We search 13 crystals of space group R3m that contain sulfur for a density of states near the Fermi level of 0.54 states/eV per atom, within 0.02 states/eV per atom, with one PBEsol calculation in GPAW 26.7.0 per candidate.

The mean atomic mass of each candidate is already known:

| candidate | mean atomic mass (u) |
|---|---|
| CdCoS2 | 58.87 |
| CdFeSO | 54.08 |
| InAuSeS | 105.71 |
| Co3Si2SeS | 49.14 |
| CuGeTeS | 73.96 |
| BiS3 | 76.29 |
| InAgSeS | 83.43 |
| MnFeSO | 39.71 |
| CuBiS2 | 84.16 |
| InCuTeS | 84.51 |
| InAgTeS | 95.59 |
| NaVS2 | 34.51 |
| Hg2TeS | 140.21 |

For crystals of space group R3m that contain sulfur, earlier results indicate that the density of states near the Fermi level is mostly lower where the mean atomic mass is higher. This guides the choice.

First, InAuSeS is calculated, giving 0.46 states/eV per atom.

This is too low, so a crystal with a lower mean atomic mass follows: InAgTeS (95.59 u), which gives 0.38 states/eV per atom.

The result for InAgTeS runs against the rule of thumb and lies further from the target, so more than the mean atomic mass matters. We continue. A lower mean atomic mass should raise the result, so BiS3 (76.29 u) is calculated next, giving 0.53 states/eV per atom.

It is thus the crystal sought, identified after three runs.